This section searches 13 crystals that contain aluminium for an estimated Vickers hardness of 7.03 GPa ± 0.10 GPa. Calculations use PET-OMat-S in UPET, one candidate at a time.

The volume per atom of each candidate is known from earlier calculations:

```
candidate,structure,volume per atom (Å³)
Al2GaInSbAs3,Pm,26.63
AlGaInSb3,Cc,32.10
Al5GaAs4P2,Cm,22.63
Al3As2P,Cm,22.61
Al3Ga2InP6,Cm,21.73
Al3In5Sb6P2,Pm,31.21
Al5GaSb3As2P,Pm,26.24
Al3GaInP5,R3m,21.91
AlGa3SbAsP2,Pm,23.59
AlIn4BAs5P,Cm,25.03
AlP,wurtzite,20.89
Al2In4Sb3P3,P3m1,29.20
AlGa3InP5,R3m,21.93
```

Trend used for selection, valid for crystals that contain aluminium: a larger volume per atom usually goes with a lower estimated Vickers hardness, according to earlier results.

First calculated: AlGaInSb3, with an estimated Vickers hardness of 3.59 GPa. Since the value is below the target, Al3Ga2InP6 is chosen for its smaller volume per atom (21.73 Å³). Result: 6.65 GPa. The result falls short of the target. The next choice, AlP, has a smaller volume per atom of 20.89 Å³ and gives 7.00 GPa. Search complete: this crystal meets 7.03 GPa.